Shear strain between [1-100] and [11-20] needed for a chosen mean nearest-neighbour distance in GaIn2P3 (P3m1)

The aim here is to find the shear strain between [1-100] and [11-20] at which GaIn2P3 (P3m1) has a mean nearest-neighbour distance of 2.4387 Å, to within 0.0004 Å. The runs were done with PBEsol in VASP. Bear in mind that we can only look at 0, +1.2, +2.4 and +3.6 %, since those are the settings for which runs can be done here.

At 0 %, the starting point, the result is 2.4467 Å. The first run sat at one end of the available settings and its value came out too high. That leaves only the settings on one side, so the next run uses +1.2 %, which gives 2.4435 Å. Still short of the target, though in the right direction. A run further along, at +2.4 %, yields 2.4410 Å. From the last two runs, a linear estimate places the target at about +3.5 %. At +3.6 %, the closest available setting, the result is 2.4386 Å. That meets the target within the tolerance, which ends the search after four runs.